For GaP (zinc blende), we search for the biaxial strain in the (001) plane that brings the in-plane stress to 1.152 GPa, allowing a deviation of 0.200 GPa. All runs use PBEsol in VASP. Only the following settings are available for runs: -1.6, -0.8, +0.8 and +1.6 %.

The run at +1.6 % comes first and gives 2.147 GPa. Our current result is too high. We know that more stretching needs more tensile stress, and this tells us to move to -0.8 %. There the value is -1.171 GPa. From a straight line through the last two points we estimate +0.88 %. The closest setting available is +0.8 %, giving 1.103 GPa. That is within the tolerance, and the search is complete.